This exercise finds the biaxial strain in the (001) plane giving Cd2TeSe (P-4m2) a density of 5.822 g/cm³, within 0.007 g/cm³. All runs are PBEsol calculations in VASP. The calculations can be set up for the following settings and no others: -2.4, -1.6, -0.8 and 0 %.

At 0 %, the first calculation yields 5.750 g/cm³. The value so far is too low. Since stretching a crystal usually lowers its density, the next run uses -1.6 %. It gives 5.808 g/cm³. Still on the same side of the target, we go on to -2.4 %. This gives 5.841 g/cm³. The settings -2.4 % and -1.6 % are neighbours, and the target of 5.822 g/cm³ lies between their results. Neither result is within the tolerance. The closest is -1.6 %, with 5.808 g/cm³. A straight line between the two results reaches the target at about -1.94 %.

All runs from this section are collected in the following table in the order they were carried out.

\begin{tabular}{lr}
\hline
strain (\%) & density (g/cm³) \\
\hline
0 & 5.750 \\
-1.6 & 5.808 \\
-2.4 & 5.841 \\
\hline
\end{tabular}